Y2Sc2AlInN6 (P2/m): mean nearest-neighbour distance against biaxial strain in the (001) plane

Y2Sc2AlInN6 (P2/m): which biaxial strain in the (001) plane gives a mean nearest-neighbour distance of 2.237 Å, to within 0.002 Å? Calculations with r2SCAN in VASP should answer this. Possible settings for the runs: -4.5, -3, -1.5 and 0 % only.

First run at 0 %: 2.265 Å. As the value is too high and stretching a crystal usually moves its atoms apart, the search moves to -3 %. This gives 2.237 Å. That meets the target of 2.237 Å within tolerance. No further runs needed.